# Identifying, among crystals of space group Pm, a crystal with a specified density

Which of 11 crystals of space group Pm has a density of 5.8 g/cm³, to within 0.2 g/cm³? To answer this, the density is calculated with PET-MAD-S 1.6 in UPET for one candidate at a time.

Known values of the mean atomic mass for all candidates are collected in the table below.

\begin{tabular}{lr}
\hline
candidate & mean atomic mass (u) \\
\hline
CoNi3Si2Ge2 & 54.6 \\
Al3GaP4 & 34.3 \\
Cd4TeSeS2 & 90.0 \\
Zr3TaSi3Ge & 76.4 \\
Zn2Hg2Te2SeS & 112.3 \\
Zr3HfSi4 & 70.6 \\
Al2Ga4SbAs5 & 69.1 \\
AlGa2BP4 & 37.6 \\
Al3Ga3As5N & 56.6 \\
Y2Sc3InN6 & 42.6 \\
Ta2W2Si5Ge3 & 90.7 \\
\hline
\end{tabular}

For crystals of space group Pm, earlier results suggest that a higher mean atomic mass usually accompanies a higher density, and the candidates are chosen with this in mind.

For Zr3TaSi3Ge, the first candidate, the calculation yields 7.4 g/cm³. The result lies above the target. A candidate with a lower mean atomic mass is therefore selected, namely Al3Ga3As5N, at 56.6 u, and its calculation yields 4.6 g/cm³. The last two results, joined by a straight line, point to a mean atomic mass of about 65.1 u. This is best matched among the remaining candidates by Al2Ga4SbAs5 (69.1 u), for which the value is 4.8 g/cm³. This result is too low, so a crystal with a higher mean atomic mass is taken next: Zr3HfSi4, with a mean atomic mass of 70.6 u. It gives 6.7 g/cm³. On the basis of the results obtained so far and the criterion that guided the search, the desired crystal would be expected to have a mean atomic mass between 69.1 u and 70.6 u. None of the remaining candidates falls within this interval, and the search therefore ends without a match. The closest result was that of Zr3HfSi4, at 6.7 g/cm³.